Density of states near the Fermi level across crystals that contain niobium: search for a target value

This search looks through 9 crystals that contain niobium for a density of states near the Fermi level of 0.414 states/eV per atom, within 0.020 states/eV per atom. I ran rSCAN calculations in VASP for one candidate after another. The volume per atom of each candidate is known from earlier calculations and is listed below.

```
candidate  structure  volume per atom (Å³)
ScNbBr2N2      P-6m2                 18.87
Ti3Nb2N5        R-3m                  9.96
TiNbN2          Pmm2                 10.27
TiNb       CsCl type                 17.35
Sr2HfNbO6     P4/mmm                 13.62
NbB2          P6/mmm                  9.20
Li2NbSe2       P-4m2                 20.48
NbB             Cmcm                 11.52
Ta2NbGe6        C222                 16.12
```

Earlier results for crystals that contain niobium show that those with a larger volume per atom mostly have a higher density of states near the Fermi level. I use this to guide the choice.

My first calculation was for Li2NbSe2. It gave 0.692 states/eV per atom.

The result is above the target. Next came TiNb, with a smaller volume per atom of 17.35 Å³, which gave 1.955 states/eV per atom.

Against the rule of thumb, TiNb moved away from the target. Since the volume per atom does not decide everything, I carried on. To bring the value down, I picked Ti3Nb2N5, with a smaller volume per atom (9.96 Å³), and got 0.411 states/eV per atom.

With this result inside the tolerance, I have found the crystal, after three runs.